The aim is to find the pressure at which GeSnPb4 (P3m1) has a lattice parameter a of 4.666 Å (tolerance 0.003 Å). Calculations were run with r2SCAN in the unnamed code. The available settings are limited to 0, 0.5, 1 and 1.5 GPa.

The first run, at 0 GPa, gives 4.713 Å. It is known that pressure usually shortens the lattice parameters. As the value at this point was too high, 1 GPa was chosen next and returned 4.666 Å. This meets the target within the tolerance, and the search finished after two runs.